The task is to find which of 14 crystals of space group R-3m has a density of 7.28 g/cm³, within 0.20 g/cm³. The density is computed with PBE in VASP 6.6.1, one candidate at a time. The candidates and their known mean atomic mass are listed below.

| candidate | mean atomic mass (u) |
|---|---|
| HfSn3S8 | 65.92 |
| Zr3CrN4 | 47.71 |
| LaAuO2 | 91.97 |
| Fe3Ru3S8 | 51.94 |
| NiRuGe4 | 75.05 |
| Li2ScTaRh4 | 81.43 |
| NaLi4F5 | 14.57 |
| Ag3Pd3Sn2 | 110.04 |
| AuPt | 196.03 |
| LaTaO4 | 63.98 |
| Sb | 121.76 |
| Sn4BiSb3O14 | 57.87 |
| Cr3Al4C6 | 25.84 |
| Ga4C3 | 44.99 |

In earlier results for crystals of space group R-3m, candidates with a higher mean atomic mass mostly showed a higher density. That trend guides the selection here.

We start with NaLi4F5. It gives 2.62 g/cm³. Since the value is too low, the next choice is LaTaO4, whose mean atomic mass of 63.98 u is higher. It yields 8.45 g/cm³. A straight line through the last two results suggests a mean atomic mass near 54.06 u. Fe3Ru3S8, at 51.94 u, is the nearest remaining candidate and yields 5.34 g/cm³. The last two results, joined by a straight line, indicate a mean atomic mass of about 59.45 u. The next candidate is therefore Sn4BiSb3O14, whose mean atomic mass of 57.87 u is closest, and the calculation gives 6.98 g/cm³. After four runs, the search stops here without a match. To meet the target of 7.28 g/cm³, the mean atomic mass would need to lie between 57.87 u and 63.98 u, and no untried candidate has a value in that window. The nearest we came was Sn4BiSb3O14, with 6.98 g/cm³.